The aim here is to find the biaxial strain in the (001) plane at which Mn6GaInN2 (P4/mmm) has a density of 8.62 g/cm³, to within 0.02 g/cm³. The runs were done with PBEsol in VASP. Calculations are available only at the following settings: -4.5, -3, -1.5 and 0 %.

The search begins at 0 %, which gives 8.31 g/cm³.

The value so far is too low. Since stretching a crystal usually lowers its density, the next setting to try is −3 %, which gives 8.61 g/cm³.

That is close enough to the target of 8.62 g/cm³, and the search ends.